The goal is the pressure at which TiAlW (P-6m2) has a lattice parameter a of 4.501 Å, to within 0.003 Å. Each run uses RPBE in VASP. Only 0, 2.5, 5 and 7.5 GPa are open to calculation.

The first run, at 0 GPa, gives 4.569 Å. Current value: too high. Because pressure usually shortens the lattice parameters, we move to 5 GPa. Result: 4.522 Å. The linear estimate from the last two runs is about 7.2 GPa. We take 7.5 GPa, the nearest available, and obtain 4.501 Å. That is within the tolerance, so no further run is needed. Total: three runs.